**Target minimum optical phonon frequency: a search among crystals with the half-Heusler structure**

The question is which of 12 crystals with the half-Heusler structure has a minimum optical phonon frequency of 218.8 cm⁻¹, within 4.0 cm⁻¹. We calculate the minimum optical phonon frequency one candidate at a time with PET-OMat-S in UPET. Here is the bulk modulus of each candidate, taken from earlier calculations:

| candidate | bulk modulus (GPa) |
|---|---|
| VFeP | 205.39 |
| NiSiGe | 131.18 |
| ZrNiGe | 139.04 |
| FeNiSb | 113.07 |
| NiCuPt | 149.06 |
| NiMoSi | 161.10 |
| TmNiAs | 109.28 |
| LiMgSb | 41.25 |
| CoNiSi | 160.90 |
| HfPtGe | 149.27 |
| MgAuSb | 62.15 |
| NbGaPt | 155.69 |

The choice is guided by earlier results for crystals with the half-Heusler structure, where a higher bulk modulus usually came with a higher minimum optical phonon frequency.

Our first run is on VFeP, which gives 312.9 cm⁻¹. The result is above target, so a lower bulk modulus is called for. NiSiGe has 131.18 GPa and comes out at 216.4 cm⁻¹. So this is the one, and the search ends here.